The biaxial strain in the (0001) plane at which MgZnTe2 (P3m1) attains a chosen volume per atom

The aim here is to find the biaxial strain in the (0001) plane at which MgZnTe2 (P3m1) has a volume per atom of 31.750 Å³ to within 0.060 Å³. We address this with PBE+D3(BJ) in SIESTA. Runs are available at -1.6, -0.8, 0, +0.8 and +1.6 % and at no other settings.

Our first calculation was done at +1.6 %. It yields 32.094 Å³. The value so far is too high. Since stretching a crystal usually gives it more volume, the next run moved to +0.8 %, which gave 31.792 Å³. The result falls within the tolerance, so this setting is the one we keep.